Finding the pressure at which YN (rock salt) reaches a target volume per atom

For YN (rock salt), which pressure brings the volume per atom to 11.78 Å³, within 0.20 Å³? We calculate it with PBEsol, using the unnamed plane-wave code. Only -2, -1, 0, 3, 7, 15, 30, 50, 75 and 100 GPa are possible settings for a run here.

Starting from 0 GPa, we obtain 14.31 Å³.

We are too high at the moment. We know that pressure lowers the volume per atom. That points to 50 GPa, which gives 11.78 Å³. This is close enough to 11.78 Å³, within the tolerance. The search ends after two runs.